# Determination of the share of Ge replaced by C at which Si5Ge6Pb (Cm) reaches a target transverse speed of sound

This search determines the share of Ge replaced by C that brings the transverse speed of sound of Si5Ge6Pb (Cm) to 4.91 km/s, within 0.20 km/s. Calculations use PET-MAD-S 1.6 and are performed in UPET 0.3.1. Runs are available only at the following settings: 33.3, 50, 83.3 and 100 %.

The initial calculation at 100 % yields 5.38 km/s. The first run used a setting at one end of the available range and gave a value above the target. Only settings on one side remain. The next run uses 50 % and gives 3.48 km/s. The last two results, joined by a straight line, put the target near 88 %. The run is made at 83.3 %, the closest available setting, and gives 4.56 km/s. Since the target of 4.91 km/s lies between the results for the adjacent settings 83.3 % and 100 %, and neither is within the tolerance, the search stops here. Best result: 83.3 %, with 4.56 km/s. The straight line joining both results crosses the target at roughly 90 %.